## The lattice parameter a of Ge3N4 (Fd-3m) as a function of the share of Ge replaced by Si

Using PET-MAD-S 1.6 in UPET, we seek the share of Ge replaced by Si for which the lattice parameter a of Ge3N4 (Fd-3m) comes to 7.74 Å, allowing a tolerance of 0.02 Å. Runs were possible at 0, 33.3, 66.7, 83.3 and 100 % and at no other settings, which limits the question to these points.

At 0 %, the initial run gives 8.21 Å. With the first run at a limit of the range and its value too high, the search could move in one direction only. It turned next to 66.7 %, and the result was 7.89 Å.

The straight line through the two latest points crosses the target at about 98 %, and the nearest available setting, 100 %, yields 7.73 Å. After three runs, the setting 100 % gives 7.73 Å, which meets the target of 7.74 Å.